Which of 10 crystals that contain oxygen has a volume per atom of 11.02 Å³, within 0.10 Å³? To answer this, the volume per atom was calculated for one candidate at a time with PBEsol in the unnamed plane-wave code.

Below, the candidates are listed together with their mean atomic mass, which is known beforehand.

```
candidate  structure  mean atomic mass (u)
GaAgO2          P3m1                  52.4
Zn2Cd3O5        R-3m                  54.8
BaTi2PbO6      Fm-3m                  53.6
ZnCu5O6         Amm2                  39.9
ZrHf2TiO8         Pm                  52.0
Ba2MoO4       I4/mmm                  62.1
Hf2TiSiO8         P2                  46.7
InNi2PO6          R3                  35.9
Ta3NbO8           Cm                  63.6
MgCoPb2O4     P4/mmm                  70.2
```

Among crystals that contain oxygen, a higher mean atomic mass has mostly gone with a larger volume per atom in earlier results, and the choice of candidates follows this trend.

1. The first candidate is Ta3NbO8, with a calculated volume per atom of 12.87 Å³.
2. Too high. A crystal with a lower mean atomic mass is chosen, ZrHf2TiO8 (52.0 u), and gives 11.09 Å³.

Because this result lies within the tolerance, this crystal is the one sought, identified after two runs.